The task: find the share of P replaced by Sb at which AlP (zinc blende) has a volume per atom of 23.22 Å³, within 0.50 Å³. We calculate with PET-OMat-S in UPET. We treat the settings as a discrete list: 0, 25, 50, 75 and 100 %. A run at any value outside this list is not possible.

We start with 0 % and obtain 20.89 Å³. Our first choice is the setting at one end of the range, and the result is too low. Only one side is left to search. We continue with 50 %, which gives 25.19 Å³. The last two runs, joined by a straight line, put the target at about 27 %. We take 25 % as the nearest setting and find 22.96 Å³. This hits the target. The answer is 25 %, with 22.96 Å³.

Here are all the runs from this section, in the order we carried them out.

| share replaced (%) | volume per atom (Å³) |
|---|---|
| 0 | 20.89 |
| 50 | 25.19 |
| 25 | 22.96 |